**Screening crystals of space group I-4m2 for a target maximum zone-centre phonon frequency without LO shift**

Runs with PBE in VASP 6.6.1 are made on 11 crystals of space group I-4m2, one candidate at a time, to find one with a maximum zone-centre phonon frequency without LO shift of 176.9 cm⁻¹ to within 20.0 cm⁻¹. The table below gives the bulk modulus of every candidate, taken from earlier calculations.

| candidate | bulk modulus (GPa) |
|---|---|
| TiWO4 | 176 |
| Cd5Te2S3 | 45 |
| In3SbP2 | 50 |
| Al2Ga3Sb2As3 | 55 |
| Ti3Pt3SiGe2 | 156 |
| Si2Ge3Sn | 62 |
| Cd5TeSe4 | 43 |
| Zn2HgTe2Se | 44 |
| AlGa2BiAs2 | 52 |
| Ga5Sb4As | 48 |
| LuTaO4 | 168 |

For crystals of space group I-4m2, earlier data show a higher maximum zone-centre phonon frequency without LO shift mostly accompanying a higher bulk modulus. That trend informs which candidate comes next.

First up is LuTaO4, which gives 688.1 cm⁻¹.

Since that is too high, Cd5TeSe4 is run next for its lower bulk modulus (43 GPa). It gives 182.4 cm⁻¹.

That matches the target of 176.9 cm⁻¹. Search closed after two runs.